We want the share of S replaced by Cl at which the film height of SnSeS (sheet) comes to 3.26 Å, give or take 0.02 Å. Calculations with PET-OMat-S in UPET should tell us. For this study, runs are limited to 0, 8.33, 14.29 and 25 %, with nothing in between.

We start at 25 % and get 3.31 Å.

Run one was already at the end of the range, and the value was too high. That leaves one direction to go, so the next run used 14.29 %. Result: 3.22 Å.

Between 14.29 % and 25 % the result crosses 3.26 Å, but there is no setting in between, and neither end is close enough. We report 14.29 %, which gives 3.22 Å. A linear estimate places the target near 19.0 %.